# Targeting a given minimum direct gap within crystals that contain tin

Target: a minimum direct gap of 2.5 eV within 0.1 eV, among 11 crystals that contain tin. Each candidate was calculated individually with r2SCAN using the unnamed code. Prior to these calculations, the crystal structures were relaxed with rVV10.

For all candidates, the mean atomic mass is already known and is given in the following table.

\begin{tabular}{lrr}
\hline
candidate & structure & mean atomic mass (u) \\
\hline
GeSnSb4Te8 & R-3m & 121.4 \\
SnO & P4/nmm & 67.4 \\
SnO & Pmn2\_1 & 67.4 \\
Ge4Sn4TeSe7 & Pm & 90.4 \\
HfGe3Sn2O9 & P4mm & 51.9 \\
GeSnSe2 & Pmc2\_1 & 87.3 \\
SnPbTeSe & R3m & 133.1 \\
MgSn3O4 & P4mm & 55.6 \\
GeSnS2 & Pmn2\_1 & 63.9 \\
ScGeSnSbSe5 & P3m1 & 83.7 \\
GeSnTeSe & R3m & 99.5 \\
\hline
\end{tabular}

Earlier results for crystals that contain tin show that those with a higher mean atomic mass mostly have a smaller minimum direct gap. This trend guided the choice of candidates.

1. First, GeSnSb4Te8 was calculated. The result is 0.4 eV.
2. The value lies below the target. MgSn3O4, whose mean atomic mass is lower at 55.6 u, was calculated next and gives 2.1 eV.
3. This is below the target, so a crystal with a lower mean atomic mass was chosen next: HfGe3Sn2O9, whose mean atomic mass is 51.9 u. It gives 2.5 eV.

This crystal is the one sought, and the search ends after three runs.